Computational screening of crystals of space group Pnma that contain phosphorus by formation energy

Among 12 crystals of space group Pnma that contain phosphorus, we search for one with a formation energy of -1.0535 eV/atom within 0.0300 eV/atom. Candidates are computed one by one using PBE in CP2K 2026.2.

Known values of mean atomic mass for all candidates are given in the following table.

```
candidate  mean atomic mass (u)
CrP                          41
NbMnP                        60
NbReP                       103
WP                          107
ZrP2                         51
WPO5                         42
CoWP                         91
NbCrP                        59
ZrNbP                        72
MnP                          43
HfNbP                       101
Ca3PN                        33
```

Guided by earlier results for crystals of space group Pnma that contain phosphorus, in which a higher mean atomic mass mostly accompanies a higher formation energy, the search picks candidates accordingly.

1. For WPO5, the first candidate, the calculated formation energy is -2.1176 eV/atom.
2. A higher mean atomic mass is needed, and NbReP (103 u) is calculated next, returning -0.5464 eV/atom.
3. From a straight line through the two latest points, the target lies near a mean atomic mass of 83 u. We calculate CoWP, at 91 u, and obtain -0.4086 eV/atom.
4. For CoWP, the value departs from the target despite the guidance from mean atomic mass. Other factors evidently matter, and the search goes on. Next is ZrP2, whose mean atomic mass of 51 u is lower. Its result is -1.0371 eV/atom.

Since this agrees with the target of -1.0535 eV/atom, the search ends with this crystal.